# Substitution energy as a selection criterion for mercury-doped crystals

Among 10 mercury-doped crystals we look for a crystal whose substitution energy is 5.4 eV to within 0.2 eV. Each candidate is calculated separately with r2SCAN, using the unnamed plane-wave code.

The table below gives the distance to the site's neighbours of every candidate, taken from earlier calculations.

```
candidate    crystal structure                      defect  mean distance to neighbours (Å)
AlGa3In2As6               P3m1  Hg-doped, cell of 48 atoms                             2.62
AlCu                      C2/m  Hg-doped, cell of 30 atoms                             2.79
In2Si2O7                  C2/m  Hg-doped, cell of 33 atoms                             2.32
AlGa2InO6                   R3  Hg-doped, cell of 40 atoms                             2.23
ZnSiP2                   I-42d  Hg-doped, cell of 40 atoms                             2.51
TaAlCo2                Heusler  Hg-doped, cell of 32 atoms                             2.66
AuPt                   WC type  Hg-doped, cell of 36 atoms                             2.86
InAs                 rock salt  Hg-doped, cell of 32 atoms                             2.89
In3Sb2P                   P3m1  Hg-doped, cell of 24 atoms                             2.77
AlAgTe2                  I-42d  Hg-doped, cell of 32 atoms                             2.81
```

For mercury-doped crystals, earlier results suggest that a larger distance to the site's neighbours usually comes with a lower substitution energy, so the choice follows that trend.

First, Hg-doped AlAgTe2 is calculated, with a substitution energy of 1.7 eV. The value is too low. Moving to a smaller distance to the site's neighbours, we calculate Hg-doped ZnSiP2, whose distance to the site's neighbours is 2.51 Å, and obtain 1.2 eV. The result for Hg-doped ZnSiP2 moved away from the target, contrary to the rule of thumb. The distance to the site's neighbours is therefore not all that determines the result. The search continues. A candidate with a smaller distance to the site's neighbours should bring the value up. The next one is Hg-doped AlGa2InO6, whose distance to the site's neighbours is 2.23 Å, and it gives 9.6 eV. A linear estimate places the target near a distance to the site's neighbours of 2.37 Å. The next candidate is Hg-doped In2Si2O7 (2.32 Å), the closest of those remaining, with a result of 5.3 eV. This crystal is the one sought, and the search ends.